We want to find the biaxial strain in the (001) plane at which SiGe5N8 (Pm) has a minimum direct gap of 2.741 eV, to within 0.020 eV. The calculations are done with LDA in CP2K. We took the crystal structures from an earlier relaxation with r2SCAN. No settings other than -1.5, -0.75, 0, +0.75 and +1.5 % can be used for a run.

The first run, at 0 %, gives 2.708 eV. That is too low. With one run we cannot tell which way to go, so a second run is made at -0.75 %. It gives 2.786 eV. Since -0.75 % and 0 % are adjacent settings and their results lie on opposite sides of the target of 2.741 eV, the search cannot go further. Neither is close enough. Of the two, 0 % comes nearer, giving 2.708 eV. Drawing a straight line between the two results, the target would lie at about -0.32 %.